A search by defect formation energy among point defects in crystals that contain lithium

Among 12 point defects in crystals that contain lithium, we look for one that reaches a defect formation energy of 2.37 eV, within 0.30 eV, calculating each candidate with PBE in Quantum ESPRESSO 7.5. For each candidate, the outward shift of the neighbours is already known from earlier calculations:

| candidate | crystal structure | defect | mean outward shift of neighbours (Å) |
|---|---|---|---|
| Li5Bi | R32 | Bi vacancy, cell of 23 atoms | -0.015 |
| Li2CdGeO4 | C222_1 | O vacancy (next to 1 Ge), cell of 31 atoms | -0.120 |
| LiIO3 | P6_3 | Li vacancy, cell of 29 atoms | 0.149 |
| Na2LiF3 | P-3m1 | F vacancy (next to 3 Li and 3 Na), cell of 23 atoms | 0.086 |
| SrLi2Nb2O7 | Cmcm | Nb vacancy, cell of 23 atoms | 0.202 |
| LiYS2 | R-3m | Li vacancy, cell of 27 atoms | 0.073 |
| Li4In2CdPd | R3m | Cd-on-Li antisite (site 2 of 4), cell of 32 atoms | 0.026 |
| Li2AuGe | F-43m | Li vacancy (next to 4 Au and 4 Li), cell of 31 atoms | -0.269 |
| Li4Ga2PdPt | R3m | Ga vacancy (8-fold site), cell of 31 atoms | -0.179 |
| NaLiNb2O6 | R3 | Li-on-Na antisite, cell of 40 atoms | -0.080 |
| LiCrSeS | R3m | S-on-Se antisite, cell of 28 atoms | -0.068 |
| LiCuO | Cmme | Li-on-Cu antisite, cell of 24 atoms | -0.021 |

The choice follows a trend from earlier results for point defects in crystals that contain lithium: those with a larger outward shift of the neighbours mostly have a higher defect formation energy.

We begin with the S-on-Se antisite in LiCrSeS and obtain -0.31 eV.

Too low, so we pick a crystal with a larger outward shift of the neighbours, namely the Bi vacancy in Li5Bi at -0.015 Å. It yields 2.48 eV.

The search ends with the Bi vacancy in Li5Bi, whose value of 2.48 eV meets the target. In total it needs two runs.